At which strain along [111] under uniaxial stress does the density of WO3 (ReO3 type) come to 6.949 g/cm³, within 0.004 g/cm³? We answer this with r2SCAN calculations in VASP. The available settings are limited to -2.4, -1.2, 0, +1.2 and +2.4 %.

The first result, at 0 %, is 6.973 g/cm³.
The value so far is too high. Since stretching a crystal usually lowers its density, the next run used +1.2 %, which gave 6.952 g/cm³.
6.952 g/cm³ at +1.2 % meets the target of 6.949 g/cm³. Total: two runs.